## Search among crystals that contain gallium for a given estimated Vickers hardness

I searched 9 crystals that contain gallium for an estimated Vickers hardness of 5.2 GPa within 0.2 GPa. The estimated Vickers hardness of each candidate was computed individually with PET-OMAD-S in UPET.

The table below lists the bulk modulus of each candidate, taken from earlier calculations.

\begin{tabular}{lr}
\hline
candidate & bulk modulus (GPa) \\
\hline
Al3GaSb3P (Pm) & 56.08 \\
Ga2In3P5 (I-4m2) & 69.56 \\
GaIn3Sb4 (P-43m) & 42.31 \\
Ga2In3As5 (Cm) & 56.57 \\
GaIn4N5 (Imm2) & 137.30 \\
Ga2PN (R3m) & 108.43 \\
GaP (P4\_2/mnm) & 73.51 \\
GaInAsN (R3m) & 73.53 \\
GaIn2As3 (P3m1) & 55.38 \\
\hline
\end{tabular}

Among crystals that contain gallium, a higher bulk modulus has mostly gone with a higher estimated Vickers hardness in earlier results. This guided the choice of candidates.

1. A first calculation for Ga2In3As5 gave 4.3 GPa.
2. This is too low, so I turned to a crystal with a higher bulk modulus: Ga2In3P5, whose bulk modulus is 69.56 GPa. It gave 5.2 GPa.

Its value matches the target of 5.2 GPa within the tolerance, so this is the crystal I was looking for.